Task: pick out, from 13 crystals that contain tungsten, one with a mean nearest-neighbour distance of 2.2641 Å (within 0.0300 Å). The mean nearest-neighbour distance comes from SevenNet-0 runs in SevenNet 0.13.0, one crystal per run.

The mean atomic mass is already known for every candidate. It is listed below.

| candidate | mean atomic mass (u) |
|---|---|
| TiCr2WC2 (P4mm) | 60.0 |
| Ta2WN3 (Amm2) | 98.0 |
| NbW3 (P2/m) | 161.1 |
| TaWMo2 (Cmm2) | 139.2 |
| Ti4W2CN (P-3m1) | 73.1 |
| ZnCdW2O8 (P2) | 56.1 |
| Al5CuWMo (P4/mmm) | 59.8 |
| TaW7 (C2/m) | 183.5 |
| Co6WMo (P4/mmm) | 79.2 |
| Hf3WC4 (R-3m) | 95.9 |
| Ti2WSi2 (P4/mbm) | 67.1 |
| TiWN2 (P-6m2) | 64.9 |
| WPb2O5 (C2/m) | 84.8 |

We use a rule from earlier results for crystals that contain tungsten. A higher mean atomic mass usually comes with a larger mean nearest-neighbour distance. This guides the choice.

First up is NbW3, with a result of 2.7439 Å.

That is too high. So we pick a crystal with a lower mean atomic mass: Hf3WC4, whose mean atomic mass is 95.9 u. It gives 2.2667 Å.

The search ends with Hf3WC4, at 2.2667 Å, after two runs.